Here the pressure is varied until the Debye temperature of MoC (WC type) comes to 754.4 K, allowing 1.0 K either way. Each run is a PET-OMAD-S calculation in UPET. Of all the settings one might want, only 0, 2.5, 5 and 10 GPa can actually be computed.

I started at 0 GPa, which gives 746.9 K.

At an end of the range, the first value was too low. There is nothing further out to try, so the search steps inward to 2.5 GPa, where the value is 754.1 K.

That falls within the tolerance around the target, which ends the search.